# Picking a crystal with a given band gap from crystals of four elements

We are looking for a crystal among 12 crystals of four elements with a band gap of 4.38 eV, give or take 0.10 eV. Each candidate is calculated in turn with LDA in ABINIT 10.8.3. Before these calculations, all structures were relaxed with PBEsol.

Here are the candidates with their known mean atomic mass:

| candidate | mean atomic mass (u) |
|---|---|
| Y2Tl2Te3S (Cm) | 125.18 |
| Hf2MoC2N (I4mm) | 81.83 |
| HfTiNO (R3m) | 64.09 |
| Mg6WTeO12 (R-3) | 32.46 |
| Y6ScInN8 (C2/m) | 50.33 |
| Hf2TaSiC2 (P3m1) | 98.34 |
| Ca2ZnCl2O2 (I4/mmm) | 35.49 |
| NaLi2Rh3O6 (C2/m) | 36.80 |
| Ba2ZrSnO6 (P4/mmm) | 58.06 |
| SrCaTi2O6 (Fm-3m) | 31.94 |
| CaYAsS (P4/mmm) | 58.99 |
| Sc2SiGeO7 (Cm) | 27.51 |

In earlier results for crystals of four elements, the crystals with a smaller band gap were mostly the ones with a higher mean atomic mass, so we use the mean atomic mass to guide the search. First up is Ca2ZnCl2O2, with a band gap of 1.95 eV. To bring the value up, we choose a crystal with a lower mean atomic mass, namely Sc2SiGeO7 (27.51 u). The result is 4.42 eV. The result falls inside the tolerance, so this crystal is the one we were after.